**A wanted volume per atom among crystals of space group Fm-3m**

The question is which of 8 crystals of space group Fm-3m comes within 0.600 Å³ of a volume per atom of 18.904 Å³. Calculations with PBEsol in GPAW check one candidate at a time.

For every candidate, the mean atomic mass is known in advance:

<table>
<tr><th>candidate</th><th>mean atomic mass (u)</th></tr>
<tr><td>Cs2MnTlF6</td><td>63.9</td></tr>
<tr><td>KNa2CrF6</td><td>25.1</td></tr>
<tr><td>Na2AgSbBr6</td><td>75.5</td></tr>
<tr><td>ScPb2PSe6</td><td>96.4</td></tr>
<tr><td>Cs2MnTlCl6</td><td>73.8</td></tr>
<tr><td>Rb2PtF6</td><td>53.3</td></tr>
<tr><td>Cs3Ba</td><td>134.0</td></tr>
<tr><td>Cs2NaLaCl6</td><td>64.0</td></tr>
</table>

In crystals of space group Fm-3m, a higher mean atomic mass usually comes with a larger volume per atom, according to earlier results. The search relies on this.

The search begins with Cs3Ba, whose volume per atom is 90.917 Å³.

The result exceeds the target. We move to a lower mean atomic mass and pick Rb2PtF6 (53.3 u), which gives 17.512 Å³.

The linear estimate from the last two results is a mean atomic mass of about 54.8 u. The nearest remaining candidate is Cs2MnTlF6, at 63.9 u, which gives 18.979 Å³.

That is within the tolerance, so this crystal is the one sought. The search stops here.